To find which of 10 crystals that contain niobium has a formation energy of −2.449 eV/atom within 0.090 eV/atom, candidates are calculated singly with AM05 in Quantum ESPRESSO 7.5.

For each candidate, the mean nearest-neighbour distance is known from earlier calculations:

<table>
<tr><th>candidate</th><th>mean nearest-neighbour distance (Å)</th></tr>
<tr><td>NbMoCN (P3m1)</td><td>2.19</td></tr>
<tr><td>NbN (NiAs type)</td><td>2.19</td></tr>
<tr><td>TaNb2 (cubic Laves)</td><td>2.83</td></tr>
<tr><td>ScNbC2 (R-3m)</td><td>2.23</td></tr>
<tr><td>TaNb3N4 (P-6m2)</td><td>2.19</td></tr>
<tr><td>TiNbC2 (R-3m)</td><td>2.18</td></tr>
<tr><td>LiNbO3 (cubic perovskite)</td><td>2.13</td></tr>
<tr><td>NaNbO3 (P4mm)</td><td>2.04</td></tr>
<tr><td>TaNbRu2 (P4/mmm)</td><td>2.69</td></tr>
<tr><td>ZrNbC2 (R-3m)</td><td>2.26</td></tr>
</table>

For crystals that contain niobium, earlier results link the mean nearest-neighbour distance to the formation energy: where the mean nearest-neighbour distance is larger, the formation energy is mostly higher. The choice of candidates follows this.

ScNbC2 comes first and gives a formation energy of −0.666 eV/atom.

The target lies below this value, so NaNbO3, at a smaller mean nearest-neighbour distance of 2.04 Å, is calculated next: −2.452 eV/atom.

The search ends with this crystal, which meets the target of −2.449 eV/atom after two runs.